The target is a volume per atom of 12.029 Å³ for MgZrTiO5 (Cmc2_1), with a tolerance of 0.030 Å³. Runs with PBEsol in Quantum ESPRESSO are made at different values of the pressure until it is met. The accessible settings are limited to 0, 2, 4 and 8 GPa.

The initial run is made at 0 GPa and gives 12.339 Å³. Because pressure lowers the volume per atom, the search can respond to a value that is too high in a definite way. It continues with 4 GPa. That run gives 12.042 Å³. This result is within the tolerance. No further run is needed.